The task is to identify which of 12 silicon-doped crystals that contain nitrogen reaches a substitution energy of 1.570 eV within 0.100 eV. Calculations with PBEsol in VASP treat one candidate at a time.

The table below lists the change in volume per atom of every candidate, taken from earlier calculations.

\begin{tabular}{lrrr}
\hline
candidate & crystal structure & defect & change in volume (\%) \\
\hline
Sc2AlN3 & P-3m1 & Si-doped, cell of 24 atoms & -1.4 \\
Sc3AlN4 & I4/mmm & Si-doped, cell of 32 atoms & 0.2 \\
GaIn5As2N4 & P31m & Si-doped, cell of 36 atoms & -0.3 \\
ScAl2InN4 & I-4 & Si-doped, −1\% biaxial strain in the (001) plane, cell of 32 atoms & -1.9 \\
Ga4AsN3 & P-43m & Si-doped, cell of 32 atoms & -0.9 \\
Al2PN & P3m1 & Si-doped, cell of 36 atoms & 0.0 \\
TaCr3CN3 & P3m1 & Si-doped, cell of 32 atoms & 3.3 \\
Sc3InN4 & P4/mmm & Si-doped, cell of 32 atoms & -2.6 \\
Ga5InN6 & P3m1 & Si-doped, cell of 36 atoms & -0.3 \\
AlGaAsN & P3m1 & Si-doped, cell of 32 atoms & -0.2 \\
Al3AsPN & P3m1 & Si-doped, cell of 24 atoms & 0.7 \\
ScInN2 & P4/mmm & Si-doped, cell of 32 atoms & -1.9 \\
\hline
\end{tabular}

The choice of candidates is guided by earlier results for silicon-doped crystals that contain nitrogen, in which a larger change in volume per atom mostly coincides with a higher substitution energy. First, Si-doped Sc2AlN3 is calculated, giving a substitution energy of 1.312 eV. This result is too low, so the next candidate has a larger change in volume per atom: Si-doped Ga4AsN3, with −0.9 %. It gives −1.035 eV. The calculation for Si-doped Ga4AsN3 did not bring the result closer to the target, which shows that factors other than the change in volume per atom play a part. The search goes on. To raise the value, the next candidate is Si-doped Al3AsPN, with a larger change in volume per atom of 0.7 %. Its result is 2.305 eV. A linear estimate from the last two results puts the target near a change in volume per atom of 0.3 %. The nearest remaining candidate is Si-doped Sc3AlN4 (0.2 %), which yields 1.514 eV. Si-doped Sc3AlN4 meets the target with 1.514 eV, after four runs.